# Determination of the share of Zr replaced by Ta at which ZrB2 (P6/mmm) attains a specified Grüneisen parameter

At what share of Zr replaced by Ta does the Grüneisen parameter of ZrB2 (P6/mmm) reach 1.435, within 0.030? Calculations with PET-OMAD-S in UPET 0.3.1 are used to answer this. Calculations are available at the following settings only: 0, 33.3, 66.7 and 100 %.

The search begins at 33.3 %, which gives 1.550. With the value too high and only one run available, the direction is unknown, and a second run at 100 % returns 2.047. The change moved away from the target, and 0 %, in the opposite direction, is tried next, giving 1.448. This falls within the tolerance of the target, so the search ends.